We search 10 crystals that contain tantalum for a density of states near the Fermi level of 0.27 states/eV per atom, allowing a deviation of 0.02 states/eV per atom. The calculations, one candidate at a time, use PBE in VASP. Earlier calculations already give the mean nearest-neighbour distance for each candidate, as listed in the following table.

| candidate | structure | mean nearest-neighbour distance (Å) |
|---|---|---|
| TaWGe2 | P4/mmm | 2.60 |
| TaNb2AlW4 | P4/mmm | 2.78 |
| TaRe2Mo2P5 | Amm2 | 2.46 |
| Ca2TaFeO6 | P4/mmm | 2.08 |
| TaMoAs3 | C2/m | 2.56 |
| HfTaV2Si4 | Pmmm | 2.57 |
| TaGe2B | R3m | 2.21 |
| Li2TaOsO6 | R3 | 1.97 |
| TaNbRe2 | P2/m | 2.75 |
| Ta2NbN3 | P-6m2 | 2.23 |

Since earlier results for crystals that contain tantalum show that those with a larger mean nearest-neighbour distance mostly have a higher density of states near the Fermi level, we let the mean nearest-neighbour distance guide our choice.

We start with TaRe2Mo2P5, whose density of states near the Fermi level comes out as 0.52 states/eV per atom. Because the value is above the target, we look for a smaller mean nearest-neighbour distance and take TaGe2B (2.21 Å). Its result is 0.77 states/eV per atom. Against our expectation, the result for TaGe2B moved away from the target, a reminder that the mean nearest-neighbour distance is only a rough guide. The search continues. Since we are above the target, the next candidate should have a smaller mean nearest-neighbour distance. We choose Li2TaOsO6, whose mean nearest-neighbour distance is 1.97 Å, and get 0.27 states/eV per atom. That makes this crystal the one sought, and no further candidates need to be checked.